The aim is to find, among 10 crystals of space group Pc, a crystal whose formation energy is -2.150 eV/atom within 0.090 eV/atom. Each candidate is calculated in turn with PBEsol in the unnamed plane-wave code. Earlier calculations give the volume per atom of each candidate, as listed below.

<table>
<tr><th>candidate</th><th>volume per atom (Å³)</th></tr>
<tr><td>Mn2Fe2CoNiPt2</td><td>12.56</td></tr>
<tr><td>ZrSnO4</td><td>11.75</td></tr>
<tr><td>PdPtI4</td><td>31.34</td></tr>
<tr><td>Y3InO6</td><td>13.44</td></tr>
<tr><td>PdPtBr4</td><td>26.86</td></tr>
<tr><td>YIn3O6</td><td>12.70</td></tr>
<tr><td>Ga2CuAgTe3Se</td><td>27.00</td></tr>
<tr><td>PdPtCl4</td><td>24.15</td></tr>
<tr><td>SnSiO4</td><td>16.71</td></tr>
<tr><td>La2ZnPd2Sn</td><td>22.80</td></tr>
</table>

Earlier results for crystals of space group Pc link volume per atom and formation energy: where the volume per atom is larger, the formation energy is mostly higher. This rule guides the search.

The first candidate is La2ZnPd2Sn, and its formation energy comes out as -0.718 eV/atom. The result is too high. Next is Y3InO6, whose volume per atom is smaller at 13.44 Å³, and it gives -3.084 eV/atom. The last two results, joined by a straight line, suggest a volume per atom of about 17.13 Å³. Among the remaining crystals, SnSiO4 at 16.71 Å³ is closest. It gives -2.084 eV/atom. This crystal meets the target within the tolerance, which ends the search.